## Finding the strain along [001] under uniaxial stress at which VCu3S4 (P-43m) reaches a target band gap

Finding the strain along [001] under uniaxial stress at which the band gap of VCu3S4 (P-43m) is 1.01 eV, within 0.01 eV, took several PBEsol calculations in VASP, which I describe below. The settings open to us are 0, +1.2, +2.4 and +3.6 %, and no other values can be run.

At 0 %, the first calculation came out at 1.05 eV. Since the starting run sat at the extreme end of the range and its result was already too high, the search could only move the other way. I tried +2.4 % next and got 0.97 eV. The last two runs, joined by a straight line, point to about +1.2 %. I ran the nearest setting available, +1.2 %, which came out at 1.01 eV. Since this lies within the tolerance, the search was complete after three runs.

Below is the full list of those runs, kept in the order in which they were made.

| strain (%) | band gap (eV) |
|---|---|
| 0 | 1.05 |
| 2.4 | 0.97 |
| 1.2 | 1.01 |